Which of the crystals of three elements meets a target effective hole mass

To find an effective hole mass of 1.381 mₑ, within 0.070 mₑ, among 12 crystals of three elements, we evaluate the candidates one at a time with PBEsol+D3 in GPAW 26.7.0. Earlier calculations supply the minimum direct gap for all candidates, and the table below lists them.

| candidate | minimum direct gap (eV) |
|---|---|
| In4Se3S (P3m1) | 0.467 |
| ZnGeN2 (R-3m) | 1.084 |
| CsSrCl3 (cubic perovskite) | 5.217 |
| Al2PBr (R3m) | 0.764 |
| Al4Se3S (P3m1) | 2.150 |
| In2SeS (R3m) | 0.496 |
| AlInAs2 (P-4m2) | 0.765 |
| CdGeO3 (R-3c) | 1.132 |
| GaInS2 (P-3m1) | 1.000 |
| Al2CdS4 (spinel) | 2.499 |
| BaClF (P4/nmm) | 5.201 |
| CsNa2Sb (Heusler) | 0.912 |

Earlier results indicate that, within crystals of three elements, the effective hole mass is mostly larger where the minimum direct gap is larger. This trend guides the selection. The first candidate is Al2CdS4, and its effective hole mass is 0.624 mₑ. Too low, so we pick a crystal with a larger minimum direct gap. The choice is BaClF, at 5.201 eV, which gives 1.421 mₑ. This crystal fits the target of 1.381 mₑ, and the search concludes after two runs in total.